A hunt through crystals of four elements for a given band gap

Which of 10 crystals of four elements has a band gap of 6.1 eV, within 0.2 eV? We calculate the band gap for one candidate at a time, with evGW@r2SCAN in VASP 6.6.1. A separate method, r2SCAN, was used earlier to relax the crystal structures. One property is known from the start: the mean atomic mass. The table lists it for every candidate.

```
candidate           mean atomic mass (u)
Ba2TiSnO6 (P4mm)                      54
CdHgSeS (Pmm2)                       106
TaAlPb2O6 (P4/mmm)                    72
Ba2HfTiO6 (P4mm)                      60
Ba2TaAlO6 (Fm-3m)                     58
Ca2ScTaO6 (Fm-3m)                     40
MgCdSeS (Pmm2)                        62
MgBe4CdTe6 (P3)                       78
In2CdGeP4 (I-42m)                     67
MgTaVO6 (Cm)                          39
```

Among crystals of four elements, a higher mean atomic mass mostly goes with a smaller band gap, according to earlier results. The search uses this to pick the next candidate.

CdHgSeS comes first. It gives 0.6 eV.

To bring the value up, we need a lower mean atomic mass. Ba2TiSnO6 has 54 u and gives 5.2 eV.

A linear estimate puts the ideal mean atomic mass at about 44 u. Among those left, Ca2ScTaO6 is nearest with 40 u. It gives 6.1 eV.

With 6.1 eV, Ca2ScTaO6 is close enough. The search ends here.